Finding the biaxial strain in the (100) plane that gives TiRuO4 (Cmmm) a specified in-plane stress

This problem asks for the biaxial strain in the (100) plane that brings the in-plane stress of TiRuO4 (Cmmm) to 15.313 GPa, within 2.000 GPa. Each run is a PBE calculation in the unnamed code. A run may be performed at each of the settings -3, -1.5, +1.5 and +3 %, but at no other setting.

The search begins at +1.5 %, where the result is 7.747 GPa.

The result so far is too low, and since more stretching needs more tensile stress, the setting +3 % is the appropriate next step. It gives 14.175 GPa. The result agrees with the target of 15.313 GPa within the tolerance, so the search is complete after two runs.